### Screening crystals that contain zirconium by formation energy

The aim is to find, among 12 crystals that contain zirconium, a crystal whose formation energy is −1.090 eV/atom within 0.100 eV/atom. We calculate one candidate after another, using PBEsol in VASP.

For each candidate, the volume per atom is available from previous calculations and is listed below.

| candidate | structure | volume per atom (Å³) |
|---|---|---|
| ZrHfO4 | P2_12_12 | 12.2 |
| Zr3HfSi4S4 | I4mm | 16.5 |
| ZrHfC2 | P-6m2 | 12.4 |
| Zr2HfNbS8 | C222 | 21.3 |
| Zr2NO | R-3m | 11.8 |
| SrCaZrVO6 | Pmmm | 12.4 |
| ZrSiO4 | Cmmm | 10.3 |
| ZrHfSi2O8 | I-4 | 9.7 |
| ZrGa2PbO6 | R32 | 11.3 |
| Zr2CN | P-6m2 | 12.3 |
| ZrPtSn2Se8 | C2/m | 25.2 |
| ZrTiCr2N4 | Pmm2 | 9.6 |

Within crystals that contain zirconium, earlier results show the volumes per atom and formation energies mostly rising together, with a larger volume per atom usually meaning a higher formation energy. This is what guides our choice.

For the first candidate, Zr2NO, the calculation gives −2.296 eV/atom. Too low, so we move to a larger volume per atom and try Zr3HfSi4S4 (16.5 Å³). Its result is −1.326 eV/atom. That is too low, so next comes a crystal with a larger volume per atom: Zr2HfNbS8, whose volume per atom is 21.3 Å³. It gives −1.311 eV/atom. To bring the result up, we choose ZrPtSn2Se8, whose volume per atom is larger at 25.2 Å³. The calculation gives −0.550 eV/atom. No untried candidate has a volume per atom between 21.3 Å³ and 25.2 Å³, which is where the results so far and the search rule place the wanted crystal. The search therefore closes here, after four runs, with Zr2HfNbS8's −1.311 eV/atom as the closest result.